ZrCu (CsCl type): determination of the biaxial strain in the (001) plane that yields a specified in-plane stress

The target is an in-plane stress of 0.47 GPa ± 0.09 GPa for ZrCu (CsCl type). The biaxial strain in the (001) plane is varied, and each setting is evaluated with CHGNet 0.3.0 in the chgnet package. The runs are restricted to the settings -1.5, -0.75, +0.75 and +1.5 %.

An initial calculation at −0.75 % resulted in −0.42 GPa.
As the result is too low and more stretching needs more tensile stress, the search was moved accordingly. With +0.75 %, 0.49 GPa was obtained.
The required value of 0.47 GPa is reproduced within the tolerance. No further settings were tried.
An exact value of 0.47 GPa would be expected at approximately +0.717 %, by interpolation between the runs.